We look for the pressure that brings the density of ZnSnTe2 (R-3m) to 7.280 g/cm³, with a tolerance of 0.020 g/cm³. Each run uses PBEsol in GPAW 26.7.0. You can run the calculation only at 0, 1, 2, 3 and 4 GPa.

The first run, at 2 GPa, gives 7.176 g/cm³. So far the result is too low. We know that pressure raises the density. This tells us which side to search, and the next run uses 4 GPa, which gives 7.391 g/cm³. A straight line through the last two runs reaches the target at about 3.0 GPa. The nearest available setting is 3 GPa, which gives 7.287 g/cm³. This lies within the tolerance, so the search stops.